Problem: which of 11 sheets that contain oxygen has an energy above the bulk of 0.61 J/m², to within 0.02 J/m²? We calculate the energy above the bulk with SevenNet-0+D3(BJ) in SevenNet 0.13.0, one candidate at a time. Before starting, it helps to collect what earlier calculations tell us about the mean nearest-neighbour distance of each candidate:

\begin{tabular}{lrr}
\hline
candidate & form & mean nearest-neighbour distance (Å) \\
\hline
MgSn3O4 & single layer & 2.100 \\
PtO2 & 2 layers & 2.051 \\
TeO2 & 2 layers & 1.945 \\
Ge2CO2 & 3 layers & 1.846 \\
Bi2BrClO2 & 2 layers & 2.589 \\
BiClO & 3 layers & 2.570 \\
AsPO4 & 2 layers & 1.596 \\
LaYI2O2 & single layer & 2.651 \\
CdI2O6 & 2 layers & 1.905 \\
AlGaO3 & 2 layers & 1.839 \\
SbAsO4 & 2 layers & 1.772 \\
\hline
\end{tabular}

Earlier results for sheets that contain oxygen show that those with a larger mean nearest-neighbour distance mostly have a lower energy above the bulk. We use this to decide which candidate to try next. For BiClO, the first crystal we calculate, the energy above the bulk is 0.42 J/m². The result is below target, so MgSn3O4, with a smaller mean nearest-neighbour distance of 2.100 Å, is next. It gives 0.38 J/m². This is a step in the wrong direction: MgSn3O4 moved away from the target even though the mean nearest-neighbour distance suggested otherwise. We carry on. As the value falls short of the target, the next candidate is chosen with a smaller mean nearest-neighbour distance. This is AlGaO3 (1.839 Å), which yields 1.05 J/m². The linear estimate through the last two points is a mean nearest-neighbour distance of about 2.010 Å. We calculate PtO2, whose mean nearest-neighbour distance of 2.051 Å is closest, and get 0.45 J/m². A linear estimate from the last two points suggests a mean nearest-neighbour distance near 1.994 Å. The closest remaining candidate is TeO2, at 1.945 Å, which gives 0.61 J/m². This is the crystal that meets the target of 0.61 J/m², so the search is complete.